Target: a band gap of 3.05 eV ± 0.10 eV, among 9 crystals of space group R-3c that contain oxygen. Each band gap is calculated individually with LDA in Quantum ESPRESSO. The table lists the mean nearest-neighbour distance of each candidate, taken from earlier calculations.

```
candidate,mean nearest-neighbour distance (Å)
LiNbO3,1.93
Ti2O3,1.98
CaCO3,1.49
Sr3W2O9,2.04
Ca3W2O9,2.01
LaInO3,2.16
Al2O3,1.85
Ba3NaBiO6,2.28
ScBO3,1.52
```

In earlier results for crystals of space group R-3c that contain oxygen, the band gap is mostly smaller where the mean nearest-neighbour distance is larger. The search relies on this within these crystals.

For Ba3NaBiO6, the first candidate, the calculated band gap is 2.06 eV. Too low. The next candidate, LaInO3, has a smaller mean nearest-neighbour distance of 2.16 Å and gives 3.11 eV. With this result, the sought crystal is found and the search is complete.